### Selection of a crystal from films with (001) faces by its electron affinity

The question is which of 15 films with (001) faces has an electron affinity of 0.88 eV, within 0.20 eV. The electron affinity is calculated with LDA in VASP 6.6.1, one candidate at a time. The band gap of each candidate is known from earlier calculations. The values are listed below.

| candidate | crystal structure | film | band gap (eV) |
|---|---|---|---|
| Si(001) | diamond | 8.2 Å, H-capped | 1.333 |
| LiBeAs(001) | P4/nmm | 6.1 Å | 1.221 |
| MgSiO3(001) | Pnma | 4.7 Å | 3.413 |
| RbF(001) | rock salt | 16.4 Å | 5.187 |
| Ba2SrS3(001) | – | 9 Å, Ba at the surface | 1.724 |
| PdAs2(001) | Pa-3 | 6.0 Å | 0.149 |
| AlGaO3(001) | C2/m | 5.5 Å | 2.112 |
| SiO2(001) | P4_32_12 | 15.5 Å | 3.746 |
| Si5Se2O8(001) | – | 9 Å, Se at the surface | 2.187 |
| AgTcO4(001) | I4_1/a | 8.3 Å | 1.006 |
| Ta2O5(001) | C2/m | 13.8 Å | 2.056 |
| MgF2(001) | rutile | 4.5 Å | 5.656 |
| PdPtSe2S2(001) | P2_1/c | 5.6 Å | 0.817 |
| LiF(001) | rock salt | 5.9 Å | 7.114 |
| Mg4ZnO5(001) | Immm | 22.1 Å | 2.020 |

For films with (001) faces, earlier results link the band gap to the electron affinity. A larger band gap mostly means a smaller electron affinity. Candidates are chosen accordingly.

First, SiO2(001) is tried. Its electron affinity is 4.41 eV. The value lies above the target. So the next candidate should have a larger band gap. LiF(001) is chosen, at 7.114 eV. Its result is 0.87 eV. The condition is fulfilled by this crystal. No further candidates are examined.